There are 11 crystals that contain niobium. We need one with a bulk modulus of 177.4 GPa within 6.0 GPa. Each candidate is run separately with PET-MAD-S 1.6 in UPET.

The candidates and their formation energy, as found in earlier calculations, are as follows.

```
candidate	structure	formation energy (eV/atom)
NbAl10W	P312	-0.2078
TaNbCN	Imm2	-0.9160
NbW3Si6Ge2	Cm	-0.2347
Nb3Cu	Cmmm	0.0614
Ta2Nb2AsP3	Cm	-0.9737
TiNbAl6	Cmmm	-0.4522
TaNb2Mo3	P4/mmm	-0.1348
Ti3Nb2N5	R-3m	-1.6484
TiTaNb2N4	R3m	-1.3330
TiNbGeC	R3m	-0.7173
HfTiNb2N4	P2/m	-1.5552
```

Earlier results on crystals that contain niobium are used here. In that group, the bulk modulus is mostly lower where the formation energy is higher. Nb3Cu is calculated first and gives 146.0 GPa. The value falls short. A crystal with a lower formation energy should help. NbW3Si6Ge2, at −0.2347 eV/atom, gives 180.6 GPa. This is the crystal in question, and the search is done.